Among 14 crystals that contain oxygen, we look for one whose effective electron mass comes to 0.601 mₑ within 0.050 mₑ, calculating the effective electron mass with vdW-DF2 in SIESTA 5.4.2 for one candidate after another.

Earlier calculations provide the band gap for every candidate, as collected below.

<table>
<tr><th>candidate</th><th>structure</th><th>band gap (eV)</th></tr>
<tr><td>Ca2ZnCdO4</td><td>P-42m</td><td>1.5</td></tr>
<tr><td>MgZrO3</td><td>Cm</td><td>2.8</td></tr>
<tr><td>SrZrO3</td><td>Cm</td><td>3.4</td></tr>
<tr><td>Si2GeSnO8</td><td>C2</td><td>2.6</td></tr>
<tr><td>SnSiO4</td><td>C222_1</td><td>2.2</td></tr>
<tr><td>Hf8O13</td><td>R-3</td><td>0.6</td></tr>
<tr><td>Ti2GeO6</td><td>C2</td><td>3.3</td></tr>
<tr><td>ZnSnO2</td><td>P4mm</td><td>1.6</td></tr>
<tr><td>ZrTiPb2O6</td><td>Cm</td><td>2.8</td></tr>
<tr><td>Ba3Hf2SnO9</td><td>P4/mmm</td><td>1.4</td></tr>
<tr><td>Ta2Zn2O7</td><td>C2/m</td><td>3.4</td></tr>
<tr><td>NaH2IO2</td><td>Cmcm</td><td>2.1</td></tr>
<tr><td>K2O</td><td>antifluorite</td><td>1.6</td></tr>
<tr><td>Mg2Zn3O5</td><td>R3m</td><td>1.5</td></tr>
</table>

Among crystals that contain oxygen, a larger band gap has mostly gone together with a larger effective electron mass in earlier results. The search makes use of this tendency. The first candidate is SnSiO4, whose effective electron mass comes out as 0.527 mₑ. To raise the result, a crystal with a larger band gap is chosen, namely Si2GeSnO8 at 2.6 eV, and it yields 0.588 mₑ. This meets the target 0.601 mₑ within the tolerance, and the search among the crystals concludes after two runs.